Among 11 crystals of space group P2_1/c that contain oxygen, one with a band gap of 5.606 eV, within 0.100 eV, was sought. Each candidate was calculated in turn with PBE+D3(BJ) in VASP. Earlier calculations had already given the mean nearest-neighbour distance for every candidate, as shown in the following table.

```
candidate,mean nearest-neighbour distance (Å)
VOF3,1.7135
NaBH4O4,1.1692
MnC2O6,1.3597
SbAsO3,1.8576
Sn5O6,2.0926
SbOF,2.0749
ScH3O3,1.1497
AlH3O3,1.1110
Sb2O3,2.0043
GaH3O3,1.1302
InH3O3,1.1608
```

Candidates were chosen using a trend seen in earlier results for crystals of space group P2_1/c that contain oxygen, where a larger mean nearest-neighbour distance mostly came with a smaller band gap.

The first candidate was SbAsO3, with a band gap of 3.222 eV. Being too low, this pointed to a crystal with a smaller mean nearest-neighbour distance. The choice was AlH3O3, with 1.1110 Å, and it gave 5.608 eV. This crystal met the target of 5.606 eV and was therefore the one sought.